Among 14 crystals that contain silicon, a crystal is sought whose minimum direct gap lies within 0.200 eV of 5.994 eV. The minimum direct gap is obtained candidate by candidate from optB88-vdW calculations in VASP 6.6.1. Prior to these calculations, the crystal structures had been relaxed with PBEsol. The search can draw on the mean atomic mass, which is known for each candidate and listed below.

| candidate | structure | mean atomic mass (u) |
|---|---|---|
| Na4SiCS6 | C2 | 27 |
| Si5Ge7 | Cm | 54 |
| Cd4SiGeO8 | I-4 | 48 |
| Si14GeC | P-42m | 30 |
| Cu4SiCS6 | C2 | 41 |
| Si2GeN4 | P2_1/m | 26 |
| SiSnSe2S2 | C2 | 61 |
| SiGe5N8 | I-4 | 36 |
| In2SiGeO7 | Cm | 40 |
| SiGe7 | P-43m | 67 |
| SiO2 | P3_221 | 20 |
| Si2GeO6 | C222 | 25 |
| TiSiO4 | C2 | 23 |
| SiC | zinc blende | 20 |

Among crystals that contain silicon, earlier results indicate that a higher mean atomic mass mostly goes with a smaller minimum direct gap. The selection of candidates is guided accordingly.

The first candidate is SiGe5N8, whose minimum direct gap comes out as 2.363 eV. Since the value falls short of the target, the next candidate was chosen with a lower mean atomic mass. This is SiO2, at 20 u, and the result was 6.121 eV. The result matches the target of 5.994 eV, so this is the crystal that was looked for.